### Screening crystals that contain molybdenum for a specified minimum direct gap

Among 11 crystals that contain molybdenum, a minimum direct gap of 0.99 eV, within 0.03 eV, is sought. Each candidate is calculated in turn with LDA in PySCF 2.15.1. All calculations used structures relaxed earlier with PBE+D3(BJ). Known mean atomic mass of the candidates:

| candidate | structure | mean atomic mass (u) |
|---|---|---|
| W2Mo2TeSe7 | Pm | 103.3 |
| MoSeS | P6_3mc | 69.0 |
| MoTeS | Cm | 85.2 |
| WMoSeS3 | P3m1 | 75.8 |
| MoTeSe | Pmma | 100.8 |
| W3MoTe2Se6 | Pmm2 | 114.7 |
| Mo2Se3S | P-3m1 | 76.8 |
| WMoTe2Se2 | P-6m2 | 115.5 |
| WMo3S8 | P-6m2 | 60.7 |
| WMo3TeS7 | P3m1 | 68.6 |
| Mo2TeSe2S | P3m1 | 84.9 |

The choice is guided by earlier results for crystals that contain molybdenum: a higher mean atomic mass usually comes with a smaller minimum direct gap. For MoTeSe, the first candidate, the minimum direct gap is 0.76 eV. The value falls short of the target, so the next candidate has a lower mean atomic mass. MoTeS, at 85.2 u, gives 1.00 eV. The target of 0.99 eV is met by MoTeS, at 1.00 eV, after two runs.